Which of the crystals that contain indium has the wanted band gap

The task is to find, among 10 crystals that contain indium, one with a band gap of 1.9 eV ± 0.1 eV. Candidates are calculated one by one with PBEsol+D3(BJ) in GPAW 26.7.0.

The mean atomic mass of each candidate is already known:

| candidate | mean atomic mass (u) |
|---|---|
| AlGaIn2As3P (Cm) | 73 |
| InSb (wurtzite) | 118 |
| AlGaIn2As2P2 (Cmm2) | 67 |
| InSb (rock salt) | 118 |
| InP (zinc blende) | 73 |
| In2AsP (P-4m2) | 84 |
| GaInSb2 (P-4m2) | 107 |
| Ga2InP3 (P3m1) | 58 |
| InN (wurtzite) | 64 |
| NaInCl4 (R-3m) | 47 |

Earlier results on crystals that contain indium give a trend. Where the mean atomic mass is higher, the band gap is mostly smaller. The choice of candidate follows it.

The search starts with Ga2InP3. The result is 1.1 eV. The value is too low. So the next pick is NaInCl4, whose mean atomic mass is lower, at 47 u. It gives 1.9 eV. This crystal matches the target. The search ends after two runs.